The aim is to locate the strain along [100] under uniaxial stress for which HfGeSe4 (I4_1/a) has a mean nearest-neighbour distance of 2.527 Å, accurate to 0.001 Å, and CP2K 2026.2 calculations at the PBEsol level serve this purpose. Calculations are available only at -1.2, 0, +1.2 and +2.4 %, so the answer has to be drawn from these settings.

Starting at 0 %, one obtains 2.533 Å.

The result so far was too high, and since stretching a crystal usually moves its atoms apart, the next run used -1.2 %, which gave 2.527 Å.

Since this meets the target of 2.527 Å within the tolerance, the search ended here, having required two runs in all.